## A search of elemental crystals for a given Grüneisen parameter

Task: find which of 17 elemental crystals has a Grüneisen parameter of 2.59, within 0.08. Grüneisen parameter is calculated one candidate at a time with PBEsol in Quantum ESPRESSO.

For each candidate, the bulk modulus is available from earlier calculations. The values are as follows.

```
candidate  structure  bulk modulus (GPa)
Y                fcc               42.32
Au               bcc              176.11
Zr            P6/mmm              102.01
Ir               hcp              384.41
Cr               bcc              282.67
Ti               hcp              119.89
Y                hcp               42.83
Sr               hcp               12.01
Pd               fcc              208.37
Ru               fcc              342.11
Os               hcp              434.64
Ba               hcp                8.65
Li               fcc               13.70
Ag               fcc              118.78
Pd               hcp              203.49
Re               hcp              393.72
Na               hcp                7.78
```

For elemental crystals, earlier results link a higher bulk modulus to a larger Grüneisen parameter in most cases. This trend guides which candidate comes next.

First run: Li, giving 0.83. Ru follows, chosen for its higher bulk modulus of 342.11 GPa. Result: 2.57. That meets the target within the tolerance. This crystal is the one sought, and the search ends here.